At which pressure does the minimum direct gap of Cu2ZnSnSe4 (I-42m) reach 1.465 eV, within 0.010 eV? Calculations with PBE0 in VASP are used to find out. For the record, PBEsol was used to relax the crystal structures before these values were calculated. The available settings are limited to 0, 2, 4, 6 and 8 GPa.

First up is 0 GPa, giving 1.261 eV.

Run one used an extreme setting, and its value was too low. That leaves settings on one side only, and 2 GPa comes next, giving 1.337 eV.

By a linear estimate from the last two points, the target sits at about 5.4 GPa. The run at 6 GPa, the closest available, gives 1.468 eV.

After three runs, the target is met at 6 GPa, where the result is 1.468 eV.

The table that follows gathers the runs described above, listed in the order they were made.

| pressure (GPa) | minimum direct gap (eV) |
|---|---|
| 0 | 1.261 |
| 2 | 1.337 |
| 6 | 1.468 |